This section looks for the pressure at which the lattice parameter a of Al2PN (P3m1) comes to 3.4129 Å (to within 0.0100 Å). The calculations use LDA in VASP 6.6.1. Only the settings 0, 5, 10 and 15 GPa are available for calculation.

At 0 GPa, the starting point, the result is 3.4383 Å.

As things stand the result is too high. We know that pressure usually shortens the lattice parameters, and this points towards 10 GPa. That setting gives 3.3483 Å.

The last two points, joined by a straight line, reach the target at about 2.8 GPa. The closest available setting, 5 GPa, gives 3.3900 Å.

No available setting meets the tolerance. The neighbouring settings 0 GPa and 5 GPa give results on either side of 3.4129 Å, and the closest is 5 GPa, at 3.3900 Å. Interpolating linearly between them, the target would be reached at roughly 2.6 GPa.

All of the runs set out above are collected in the following table, in the order in which they were made.

| pressure (GPa) | a (Å) |
|---|---|
| 0 | 3.4383 |
| 10 | 3.3483 |
| 5 | 3.3900 |